# Finding the biaxial strain in the (001) plane that gives Cd2TeSe (Cm) the right density

Calculations with PBEsol in VASP 6.6.1 are used to track down the biaxial strain in the (001) plane at which the density of Cd2TeSe (Cm) comes to 5.820 g/cm³, allowing a margin of 0.010 g/cm³. Because runs can only be performed at -2, -1, 0, +1 and +2 %, the question comes down to choosing among these settings.

To begin with, a run at 0 % gives 5.754 g/cm³. So far the result is too low. Physics offers a guide here: stretching a crystal usually lowers its density. Following that hint, the next run uses −2 % and yields 5.891 g/cm³. On a linear estimate, the target lies at about −1.0 %. The nearest setting that can be used is −1 %, and it gives 5.821 g/cm³. That falls inside the tolerance, which brings the search to a close.